This workflow looks for the pressure that brings the density of CsNaPb2Br6 (P4/mmm) to 4.408 g/cm³, allowing a deviation of 0.030 g/cm³, and answers the question with PET-MAD-S 1.6 calculations in UPET. No runs can be made between the listed settings, which are 0, 1, 2 and 3 GPa.

A first calculation at 0 GPa yields 4.229 g/cm³. The value obtained so far is too low. Because pressure raises the density, the search moves to 2 GPa, which gives 4.605 g/cm³.

A linear estimate based on the last two runs gives about 1.0 GPa, and the run at the nearest available setting, 1 GPa, results in 4.428 g/cm³. With this, the target of 4.408 g/cm³ is met within the tolerance, and no further runs are needed.

The following table gathers the runs from the preceding steps, kept in the order in which they were made.

| pressure (GPa) | density (g/cm³) |
|---|---|
| 0 | 4.229 |
| 2 | 4.605 |
| 1 | 4.428 |